Which of 8 crystals of space group Pmn2_1 has a mean nearest-neighbour distance of 2.497 Å, within 0.040 Å? To find out, the mean nearest-neighbour distance is calculated with PET-OMAD-S in UPET, one candidate at a time.

The following table lists the known mean atomic mass of each candidate.

| candidate | mean atomic mass (u) |
|---|---|
| TaNbO5 | 51 |
| Pt2SiGe | 123 |
| AlHO2 | 15 |
| LuHO2 | 52 |
| HfWO4 | 71 |
| AuRhGe2 | 111 |
| CdSO4 | 35 |
| CdAg2GeS4 | 66 |

Within crystals of space group Pmn2_1, earlier results link a higher mean atomic mass to a larger mean nearest-neighbour distance in most cases. That link steers the choice.

First up is TaNbO5, which gives 1.885 Å.

The result is too low. Aiming higher, we pick a candidate with a higher mean atomic mass, namely AuRhGe2 with 111 u, and obtain 2.481 Å.

The value lies within the tolerance, which makes this crystal the answer to the search.